## A search among crystals of space group I4mm for a wanted value of mean nearest-neighbour distance

The question is which of 9 crystals of space group I4mm has a mean nearest-neighbour distance of 2.7735 Å, within 0.0300 Å. The mean nearest-neighbour distance was calculated for one candidate at a time, with SevenNet-l3i5 in SevenNet 0.13.0. The mean atomic mass of each candidate is already known and is listed below.

```
candidate,mean atomic mass (u)
Zr4Ti4CdAg3,82.70
Fe2Si3Ge,44.76
Sr3TiRuO7,43.65
NaLaIrO4,59.73
KLaIrO4,62.03
ScGaInN3,45.25
RbLaIrO4,68.66
La4BiSb,147.73
ZrTiPb2O6,64.95
```

The choice of the next candidate is guided by earlier results for crystals of space group I4mm, in which a higher mean atomic mass mostly coincided with a larger mean nearest-neighbour distance. For the first candidate, KLaIrO4, the mean nearest-neighbour distance comes out as 2.1385 Å. Since the result is below the target, I chose a crystal with a higher mean atomic mass, namely Zr4Ti4CdAg3 (82.70 u), which gave 2.9000 Å. Draw a straight line through the last two points. It reaches the target at a mean atomic mass of roughly 79.27 u. RbLaIrO4, at 68.66 u, is the closest match left. It gives 2.1653 Å. I have to report that the search did not turn up the crystal. From the data collected so far, and following the selection rule, its mean atomic mass ought to lie between 68.66 u and 82.70 u. No candidate that has not yet been tried sits in that window. For reference, the closest result was 2.9000 Å for Zr4Ti4CdAg3.